### Which of the sheets that contain cobalt has the wanted electron affinity

Among 10 sheets that contain cobalt, I looked for one with an electron affinity of 6.266 eV, give or take 0.050 eV. Each candidate was calculated separately with rev-vdW-DF2 in VASP.

The table below lists the mean nearest-neighbour distance of each candidate, as known from earlier calculations.

| candidate | form | mean nearest-neighbour distance (Å) |
|---|---|---|
| CoSbS3 | single layer | 2.3217 |
| CoBr2 | single layer | 2.5666 |
| CdCoCl4 | 2 layers | 2.4789 |
| CoAs2PCl2 | single layer | 2.2281 |
| CoCl2 | 4 layers | 2.4150 |
| CrCoS2Br2 | 2 layers | 2.3466 |
| CoIrCl6 | 2 layers | 2.2689 |
| CoNiBr4 | single layer | 2.5361 |
| FeCoP2S6 | single layer | 2.1106 |
| CoPS3 | 2 layers | 2.1640 |

For sheets that contain cobalt, earlier results suggest that those with a larger mean nearest-neighbour distance mostly have a larger electron affinity too. That helps narrow down which candidate to try.

CrCoS2Br2 comes first, at 5.800 eV. Too low. Moving to a larger mean nearest-neighbour distance, the next candidate is CdCoCl4 (2.4789 Å), which gives 6.271 eV. This crystal fits 6.266 eV, which means the search is over after two runs.